At which strain along [11-20] under uniaxial stress does the volume per atom of Mn4AgO8 (R-3m) reach 12.156 Å³, within 0.006 Å³? Answered by PBEsol calculations in VASP 6.6.1. Only 0, +0.8, +1.6 and +2.4 % are available as settings.

Run 1, at 0 %, gives 12.116 Å³. Stretching a crystal usually gives it more volume. With the value too low, this points to +0.8 %, which gives 12.156 Å³. This is within tolerance, and the search ends after two runs.